Finding the pressure that gives TiO2 (P4_2/mnm) a target volume per atom

At which pressure does the volume per atom of TiO2 (P4_2/mnm) reach 9.89 Å³, within 0.02 Å³? We answer this with Buckingham calculations in LAMMPS. We can only run the calculation at the following settings: 0, 3, 6 and 12 GPa.

We start at 12 GPa and obtain 9.68 Å³. At this point the value is too low. Recall that pressure lowers the volume per atom. Following this, we move to 6 GPa, which gives 9.88 Å³. This is close enough to 9.89 Å³, so the search is complete after two runs.